The aim is to find the biaxial strain in the (0001) plane at which NiSe2 (CdI2 type) has a mean nearest-neighbour distance of 2.3592 Å, within 0.0020 Å. Method: r2SCAN+rVV10 in the unnamed code. The search is limited to -2.4, -1.2, 0, +1.2 and +2.4 %, as runs at other settings are not possible.

The search starts at 0 %, with a result of 2.3823 Å.

-2.4 % comes next, because stretching a crystal usually moves its atoms apart and the value so far is too high. It gives 2.3599 Å.

This is within the tolerance of the target, so the search ends.